### Searching among point defects in crystals that contain silver for a target defect formation energy

Among 10 point defects in crystals that contain silver, we look for one with a defect formation energy of 1.2 eV, within 0.1 eV. Each candidate is calculated in turn, using r2SCAN in VASP.

The following table collects the maximum shift of a host atom of the candidates, as found in earlier calculations.

| candidate | crystal structure | defect | max. shift of a host atom (Å) |
|---|---|---|---|
| Mg2Cd3Ag3 | P-6m2 | Cd vacancy, cell of 23 atoms | 0.2 |
| LiAlAg2 | Heusler | Ag vacancy, cell of 31 atoms | 0.2 |
| AlGaAg2Te4 | I-4 | Al interstitial, cell of 33 atoms | 2.3 |
| ScAg | CsCl type | Ag vacancy, cell of 31 atoms | 0.1 |
| Ag | fcc | O interstitial, cell of 28 atoms | 0.2 |
| Ag6AuPd | P4/mmm | Pd-on-Au antisite, cell of 32 atoms | 0.0 |
| AgSbTe2 | R-3m | Li interstitial, cell of 29 atoms | 0.2 |
| SrAgAs | P6_3/mmc | As-on-Ag antisite, cell of 24 atoms | 0.1 |
| ZrAg | R-3m | Zr vacancy, cell of 31 atoms | 0.6 |
| InAgS2 | I-42d | In-on-Ag antisite, cell of 32 atoms | 0.3 |

In earlier results for point defects in crystals that contain silver, candidates with a larger maximum shift of a host atom have mostly had a higher defect formation energy, which points the search in a useful direction.

We calculate the O interstitial in Ag first and obtain 0.2 eV. The value is below the target, so we turn to a crystal with a larger maximum shift of a host atom. For the Zr vacancy in ZrAg, at 0.6 Å, the result is 1.2 eV. This result is within the tolerance of the target value, so the search stops, having needed two runs.